Minimum direct gap of CdHgPBr (Pmm2) as a function of pressure

We sought the pressure at which the minimum direct gap of CdHgPBr (Pmm2) reaches 1.409 eV within 0.020 eV, using PBE+SOC calculations in VASP. The structures entering these calculations had been optimized with PBEsol. Calculations are available only at the following settings: 0, 2, 4, 6 and 8 GPa.

The first setting, 4 GPa, gives a value of 1.276 eV.

As the result lies below the target and a single run does not indicate which way to proceed, we tried 6 GPa, which gives 1.409 eV. This lies within the tolerance of the target value, and the search therefore stops here.